# A search among crystals of space group P-4m2 that contain tellurium for a given formation energy

Calculations with PET-OMat-S+D3(BJ) in UPET are made one candidate at a time to find which of 9 crystals of space group P-4m2 that contain tellurium has a formation energy of −0.08 eV/atom, within 0.02 eV/atom.

The table lists the volume per atom of the candidates, as obtained in earlier calculations.

```
candidate  volume per atom (Å³)
HgPbTe2                   41.14
Hg2TeSe                   32.31
Zn4TeS3                   21.47
Cd4TeS3                   27.37
HgZnTe2                   31.50
HgCdTe2                   34.96
Hg4TeS3                   28.11
Zn2TeSe                   25.39
InCuTe2                   26.66
```

The choice of candidates follows a trend seen in earlier results for crystals of space group P-4m2 that contain tellurium, where a larger volume per atom mostly goes with a higher formation energy.

The calculation for Zn2TeSe, chosen first, gives a formation energy of −0.50 eV/atom. Since the value falls short of the target, a crystal with a larger volume per atom is chosen next. This is HgCdTe2, at 34.96 Å³, which gives −0.21 eV/atom. A linear estimate based on the last two results points to a volume per atom of about 39.25 Å³, and HgPbTe2, the nearest remaining candidate at 41.14 Å³, yields −0.06 eV/atom. This matches the target within the tolerance, so this crystal is the one sought.